## Picking a crystal from crystals of space group C2/m by its band gap

Among 15 crystals of space group C2/m, we look for one with a band gap of 5.13 eV, to within 0.10 eV. Calculations use HSE06@PBE in GPAW, one candidate per run. All structures used here come from a prior relaxation with r2SCAN+D3(BJ).

For each candidate, the mean atomic mass is known in advance:

```
candidate    mean atomic mass (u)
MoSeS                       68.99
SiI3                       102.20
W2Se3S                     106.11
SiBr3                       66.95
GeSn2Se6                    87.10
MoTeSe                     100.84
ZrHf2Se6                   102.45
Zr2Hf3S10                   69.23
Sb2S3                       67.94
InTe                       121.21
AlTe                        77.29
Hg3Bi2S2Cl8                 91.16
TeBr                       103.75
BiCl                       122.22
As2Te3                     106.53
```

For crystals of space group C2/m, earlier results show that the band gap is mostly smaller where the mean atomic mass is higher. We let this guide the search.

The first candidate is MoSeS, with a band gap of 1.35 eV. The result is below the target, which points to a crystal with a lower mean atomic mass. For SiBr3, with a mean atomic mass of 66.95 u, the value obtained is 5.11 eV. That matches the target within the tolerance. This crystal is the one we were looking for.